At which biaxial strain in the (11-20) plane does the minimum direct gap of Cu5AuI6 (P3m1) reach 0.775 eV? A deviation of 0.004 eV is allowed. The runs use PBEsol in GPAW. The settings at which a calculation may be performed are restricted to -2, -1, 0, +1 and +2 %.

At -2 %, the first run yields 0.807 eV.

The first run used a setting at one end of the range. Its result was too high. Only settings on one side remain. The next run uses -1 %. It gives 0.787 eV.

A linear estimate from the last two runs points to about -0.4 %. The run at 0 % is the nearest possible. Its value is 0.766 eV.

Result: no setting fits. The neighbours -1 % and 0 % straddle the target of 0.775 eV. Both miss it by more than the tolerance. The closer value is 0.766 eV, for 0 %. A straight line between the two results reaches the target at about -0.4 %.